In this section, the share of Mo replaced by Nb was sought at which the lattice parameter a of TaMo (Cmmm) reached 3.2154 Å to within 0.0010 Å. The runs were made with PBEsol in VASP. Only the settings 0, 6.25, 12.5 and 25 % were open to calculation.

A first run was made at 25 %. It gave 3.2190 Å. The first run used the extreme setting at one end of the available range, and its value was already too high. Only settings on one side of it could therefore bring the value down, and the next run used 6.25 %, which gave 3.2035 Å. With the target between the values at 6.25 % and 25 %, the search continued at 12.5 %, in between, where it gave 3.2129 Å. Neither of the neighbouring settings 12.5 % and 25 % gave a result within the tolerance, although the target of 3.2154 Å lay between them. Of the two, 12.5 % was closer, with 3.2129 Å. By a straight line between the results, the target corresponded to about 17.6 %.